## A target band gap among crystals that contain hafnium

Which of 10 crystals that contain hafnium has a band gap of 2.223 eV, within 0.040 eV? We calculate band gap for one candidate at a time, at the LDA level with Quantum ESPRESSO. Before the present calculations, each structure was relaxed with PBE+D3(BJ). The mean atomic mass of each candidate is already known and listed below.

```
candidate   structure  mean atomic mass (u)
ZrHfS4          P-3m1                  66.3
ZrHfTi2O8        Pmm2                  41.1
HfSn3Se5S3         Pm                  85.5
ZrHf3Se4S4       P3m1                  89.2
HfWSeS3          P3m1                  89.6
ZrHfNbS6         P3m1                  61.7
HfSiS          P4/nmm                  79.5
HfTiN2Cl2        Pmm2                  54.2
HfTi3N4Cl4       Cmm2                  43.3
HfPt2Se6        P-3m1                 115.8
```

Among crystals that contain hafnium, a higher mean atomic mass has mostly gone with a smaller band gap in earlier results. The choice of candidates follows this trend.

The calculation for HfTiN2Cl2 comes first and returns 0.908 eV. A lower mean atomic mass is needed, and ZrHfTi2O8 (41.1 u) is calculated next, returning 2.199 eV. This crystal is the one sought, and the search ends after two runs.